**Pressure needed for a given lattice parameter c in Zr2N2O (I4/mmm)**

Zr2N2O (I4/mmm): the pressure that gives a lattice parameter c of 10.972 Å within 0.003 Å is sought. Each run uses PBEsol in Quantum ESPRESSO. We can compute at 0, 1.5, 3 and 4.5 GPa, and at no setting in between.

The starting run, at 0 GPa, yields 11.010 Å.

As pressure usually shortens the lattice parameters, a value that is too high calls for a step toward 1.5 GPa. That run gives 10.991 Å.

A straight line through the last two runs reaches the target near 3.0 GPa. Nearest available setting 3 GPa gives 10.974 Å.

This is within tolerance of the target, so the search ends.